The aim here is to find which of 9 films that contain magnesium has a surface energy of 3.4 J/m² within 0.1 J/m², calculating the surface energy with PBEsol in the unnamed code for one candidate at a time.

The following table gathers the mean nearest-neighbour distance of the candidates, taken from earlier calculations.

| candidate | crystal structure | film | mean nearest-neighbour distance (Å) |
|---|---|---|---|
| Li2MgZrO4(100) | I-4m2 | 4.2 Å | 2.044 |
| Mg3P2(11-20) | P-3m1 | 6.2 Å | 2.551 |
| MgGeO3(10-11) | R-3 | 4.1 Å | 1.900 |
| MgGa2SiN4(100) | I-42m | 11.4 Å | 1.825 |
| MgSn2Pb2Se5(100) | Imm2 | 8.3 Å | 2.721 |
| MgTaNbO6(001) | P-42_1m | 9.2 Å | 1.877 |
| Sr2MgSb2(100) | Cmc2_1 | 7.1 Å | 2.975 |
| Mg2SbN3(100) | Cmc2_1 | 5.1 Å | 1.995 |
| MgZn2Cd3O6(10-10) | P31m | 5.1 Å | 1.950 |

Since earlier results for films that contain magnesium mostly pair a larger mean nearest-neighbour distance with a lower surface energy, candidates were chosen with this in mind.

MgSn2Pb2Se5(100) is taken first, and its surface energy comes to 0.3 J/m².

As the result falls short of the target, MgGa2SiN4(100), with a smaller mean nearest-neighbour distance of 1.825 Å, is calculated next and gives 3.3 J/m².

This crystal meets the target within the tolerance and ends the search.